Which of 13 crystals of three elements has an effective hole mass of 2.317 mₑ, within 0.080 mₑ? We answer this by calculating the effective hole mass of one candidate after another with PBEsol in VASP.

The following table lists the band gap of the candidates, taken from earlier calculations.

| candidate | band gap (eV) |
|---|---|
| ScH2F (P4/mmm) | 2.002 |
| Sn2Pb3O7 (I4/mmm) | 1.859 |
| Rb4GeO4 (P-1) | 2.631 |
| Hf3Ge3N8 (C2) | 1.677 |
| B5As4P (R3m) | 0.988 |
| MgZn3Se4 (P-43m) | 1.472 |
| Y2CdSe4 (spinel) | 0.492 |
| MgZn5O6 (C2) | 0.999 |
| GaIn4P5 (R3m) | 0.467 |
| Ti3SiO8 (C2/m) | 1.442 |
| Zn6Te5Se (Cm) | 1.047 |
| Si2GeO6 (C2/c) | 3.633 |
| Ru3OsAs8 (C2/m) | 0.509 |

Among crystals of three elements, a larger band gap mostly goes with a larger effective hole mass, according to earlier results. The search uses this trend.

Ru3OsAs8 is calculated first and gives an effective hole mass of 0.299 mₑ. Being below the target, the result calls for a larger band gap. The next candidate, ScH2F at 2.002 eV, gives 0.631 mₑ. The value is too low. We therefore turn to Si2GeO6, whose band gap is larger at 3.633 eV, and obtain 2.287 mₑ. Si2GeO6 meets the target with 2.287 mₑ, after three runs.